Among 10 chlorine-doped crystals, we seek one whose substitution energy equals 1.0 eV within 0.2 eV, evaluating the candidates one after another with PBEsol in the unnamed plane-wave code. Earlier calculations provide the change in volume per atom for every candidate, as summarised below.

| candidate | crystal structure | defect | change in volume (%) |
|---|---|---|---|
| PdTe2 | CdI2 type | Cl-doped, cell of 54 atoms | −0.309 |
| ZnCu2GeS4 | Pmn2_1 | Cl-doped, cell of 32 atoms | 1.622 |
| Al4SeC2S | I-4 | Cl-doped, cell of 64 atoms | −0.273 |
| GeNi2O4 | spinel | Cl-doped, cell of 56 atoms | 2.069 |
| K2TaSbO6 | Fm-3m | Cl-doped, cell of 40 atoms | 5.245 |
| CuPN2 | I-42d | Cl-doped, cell of 32 atoms | 5.391 |
| Nb6AlSiC4 | P-6m2 | Cl-doped, cell of 48 atoms | 2.020 |
| Mg2SiO4 | P-3m1 | Cl-doped, cell of 42 atoms | 3.485 |
| Ba2ZrTiO6 | Fm-3m | Cl-doped, cell of 40 atoms | 3.120 |
| SrCaIr3O8 | R3m | Cl-doped, cell of 26 atoms | 5.538 |

Earlier results for chlorine-doped crystals show that those with a larger change in volume per atom mostly have a higher substitution energy, and this guided the choice of candidates. The first candidate is Cl-doped Nb6AlSiC4, whose substitution energy comes out as 2.8 eV. Since the result lies above the target, we turn to a crystal with a smaller change in volume per atom, namely Cl-doped Al4SeC2S (−0.273 %), which yields 0.6 eV. The value falls short of the target, so the next candidate has a larger change in volume per atom. This is Cl-doped ZnCu2GeS4, with 1.622 %, and it gives 0.7 eV. After three runs, no untried candidate remains with a change in volume per atom between 1.622 % and 2.020 %, which is the interval where the results and the guiding rule place the wanted crystal. Of the crystals computed, Cl-doped ZnCu2GeS4 came closest, with 0.7 eV.